### A target Fermi velocity among crystals of two elements

Goal: a Fermi velocity of 5.69 ×10⁵ m/s (tolerance 0.30 ×10⁵ m/s) among 11 crystals of two elements. Method: PBEsol+D3(BJ) in GPAW 26.7.0, one candidate per run. Before these calculations, I relaxed all structures with PBEsol.

Known mean atomic mass of the candidates:

| candidate | structure | mean atomic mass (u) |
|---|---|---|
| LiC | WC type | 9.5 |
| Al2Cu | antifluorite | 39.2 |
| LiC | zinc blende | 9.5 |
| Li3Sb | P4/mmm | 35.6 |
| InSb | C2/m | 118.3 |
| LiC | rock salt | 9.5 |
| CuS | P4_2/mmc | 47.8 |
| Ag3Sb | Pmm2 | 111.3 |
| InSb | I-4m2 | 118.3 |
| InAs | C2/m | 94.9 |
| MgAg | CsCl type | 66.1 |

To choose among the candidates, I rely on earlier results for crystals of two elements, which show that those with a higher mean atomic mass mostly have a higher Fermi velocity.

My first calculation was for LiC (zinc blende). It gave 3.66 ×10⁵ m/s. To bring the value up, I picked Al2Cu, with a higher mean atomic mass (39.2 u), and got 11.83 ×10⁵ m/s. To bring the value down, I picked Li3Sb, with a lower mean atomic mass (35.6 u), and got 5.54 ×10⁵ m/s. That matches the target of 5.69 ×10⁵ m/s within the tolerance, so this is the crystal I was after.